At which biaxial strain in the (11-20) plane does the minimum direct gap of MgO (P6_3/mmc) reach 5.026 eV, within 0.008 eV? This was determined by HSE06@PBE calculations in GPAW. Before these calculations, all structures were relaxed with PBE. Only the following settings can be computed: -2.4, -1.6, -0.8 and 0 %.

The first run, at -1.6 %, gives 4.973 eV.
A second run at -0.8 % is needed to find the direction, since the value so far is too low. It returns 4.923 eV.
Fitting a straight line to the two most recent points suggests about -2.45 %. The closest setting that can be used is -2.4 %, where the result is 5.026 eV.
This result is close enough to the target, within the stated tolerance, and the search ends at this point.